## Screening films with (010) faces that contain platinum by work function

Which of 13 films with (010) faces that contain platinum has a work function of 4.0 eV, within 0.1 eV? I calculated the work function for one candidate at a time, using PBE in GPAW 26.7.0. Below is the mean nearest-neighbour distance of each candidate, taken from earlier calculations.

```
candidate         crystal structure                     film  mean nearest-neighbour distance (Å)
HfPtSi(010)                    Pnma                    5.9 Å                                 2.54
PdPtSi2(010)                 P2_1/m                    3.6 Å                                 2.43
TiPtSiGe(010)                Pmc2_1                   13.1 Å                                 2.51
NiPtGe2(010)                 Pmc2_1                   12.1 Å                                 2.42
PdPtSiGe(010)                Pmc2_1                   12.3 Å                                 2.44
HfPtSi2(010)                 Pmc2_1                   13.6 Å                                 2.55
CoPtSi2(010)                      –   7 Å, Co at the surface                                 2.25
ZnGa8Pt(010)                   C222                   17.3 Å                                 2.58
ZnAl4Ga4Pt(010)                   –  12 Å, Al at the surface                                 2.54
ZrPtSi(010)                    Pnma                    5.9 Å                                 2.55
Ti2Pt2Si3Ge(010)                  –   9 Å, Ge at the surface                                 2.44
Pt4SiGe(010)                   C2/m                    6.0 Å                                 2.44
Zr3Pt2Si5(010)                    –  10 Å, Pt at the surface                                 2.53
```

For films with (010) faces that contain platinum, earlier results show a smaller work function mostly in those with a larger mean nearest-neighbour distance. The search follows this. For Ti2Pt2Si3Ge(010), the first candidate, the result is 4.6 eV. Since the value is too high, the next choice is ZrPtSi(010), whose mean nearest-neighbour distance is larger at 2.55 Å. The result is 4.4 eV. Too high. I moved to a larger mean nearest-neighbour distance with ZnGa8Pt(010) (2.58 Å), which gives 4.0 eV. This crystal is the one being sought, so the search ends after three runs.